## Targeting a specified mean nearest-neighbour distance in TaSiGe (P3_212) through control of thickness of a film with (0001) faces

This search seeks the thickness of a film with (0001) faces for which TaSiGe (P3_212) has a mean nearest-neighbour distance of 2.594 Å, with a tolerance of 0.002 Å. Each run is a PET-MAD-S 1.6 calculation performed in UPET. Calculations are available only at the following settings: 4.4, 6.7, 8.9 and 11.1 Å.

The search begins at 11.1 Å, where the result is 2.599 Å.

The first run used the extreme setting, and the value it gave is too high. Only settings on one side of the range remain, so 6.7 Å is tried next. It gives 2.589 Å.

The target is bracketed by the runs at 6.7 Å and 11.1 Å. A run at 8.9 Å, between these settings, returns 2.594 Å.

This is within the tolerance around the target, and no further runs are needed. The search required three runs in total.